Here is the search for a volume per atom of 20.05 Å³, within 0.40 Å³, among 9 crystals that contain silicon. Each candidate was calculated in turn with r2SCAN+rVV10 in the unnamed plane-wave code.

For guidance I had the mean atomic mass of all candidates already, as in this table.

\begin{tabular}{lr}
\hline
candidate & mean atomic mass (u) \\
\hline
Ti2SiN4 (C2/m) & 25.7 \\
SiSe (WC type) & 53.5 \\
CaSiH6 (P4/mmm) & 9.3 \\
Si3N4 (P-43m) & 20.0 \\
SiGeS4 (Cmmm) & 38.2 \\
SrSiH6 (Amm2) & 15.2 \\
WSi2 (P6\_222) & 80.0 \\
TiSi2 (Cmcm) & 34.7 \\
ZrSi2Sb4 (I422) & 90.6 \\
\hline
\end{tabular}

Among crystals that contain silicon, a higher mean atomic mass has mostly gone with a larger volume per atom in earlier results. That steered which candidate I picked next.

First up was SiGeS4, with a result of 18.49 Å³. Since the result was too low, I moved to a crystal with a higher mean atomic mass, SiSe (53.5 u), and got 19.90 Å³. Since this is within the tolerance, this crystal is the answer, found after two runs.